Films that contain nickel: which one has the wanted maximum atomic spin moment

This search covers 11 films that contain nickel. The goal is a maximum atomic spin moment of 0.913 μB, within 0.100 μB. Each candidate is calculated in turn with PBE in Quantum ESPRESSO.

The following values of the density of states near the Fermi level were calculated earlier. There is one per candidate.

```
candidate      crystal structure                   film  DOS within 0.2 eV of the Fermi level (states/eV per atom)
FeNi2(100)                I4/mmm                  5.0 Å                                                       1.38
MnNiSb(110)         half-Heusler                  4.2 Å                                                       0.68
NiPdPt2(110)                Pmmm                  8.9 Å                                                       1.69
MnGaNi2(100)              I4/mmm                  3.8 Å                                                       0.59
FeNi(101)                 P4/mmm                 16.5 Å                                                       0.77
VNi2S2(10-11)                  –  8 Å, V at the surface                                                       0.84
MnNiP(010)                  Pnma                  3.4 Å                                                       0.68
FeNi4(100)                  C2/m                  3.6 Å                                                       1.58
CrNiTe2(010)                Imm2                 11.4 Å                                                       0.71
MnGaNiAg(110)               P4mm                  4.0 Å                                                       0.86
NiCu(110)              CsCl type                  4.0 Å                                                       1.56
```

Candidates are chosen with one trend in mind. In earlier results for films that contain nickel, those with a higher density of states near the Fermi level mostly show a smaller maximum atomic spin moment.

Candidate one is FeNi(101). Its calculated maximum atomic spin moment is 2.847 μB. The value exceeds the target. The search moves to a higher density of states near the Fermi level. FeNi2(100) has 1.38 states/eV per atom and gives 2.895 μB. The result for FeNi2(100) moved away from the target, against the rule of thumb. So the density of states near the Fermi level is not all that counts. The search goes on. Because the result was too high, I looked for a higher density of states near the Fermi level and chose NiPdPt2(110) at 1.69 states/eV per atom. I got 0.945 μB. This crystal meets the target. No further candidates were checked.